## Which thickness of a film with (11-20) faces gives GaAlAs2 (R3m) the wanted surface energy

This exercise finds the thickness of a film with (11-20) faces giving GaAlAs2 (R3m) a surface energy of 0.748 J/m², within 0.005 J/m². All runs are PBEsol calculations in VASP 6.6.1. The calculations can be set up for the following settings and no others: 4, 8, 12 and 16 Å.

A first run at 16 Å returns 0.767 J/m². The first result, taken at an end of the range, was too high. This leaves only one direction open. Running with 12 Å gives 0.761 J/m². The direction was right, the step too short. Going further to 4 Å gives 0.621 J/m². Between 4 Å and 12 Å the target must be reached, so 8 Å comes next. It gives 0.748 J/m². The value is close enough to the target, so the search ends after four runs.

Below, the runs described above are listed in the order they were made.

```
thickness (Å)  surface energy (J/m²)
16                             0.767
12                             0.761
4                              0.621
8                              0.748
```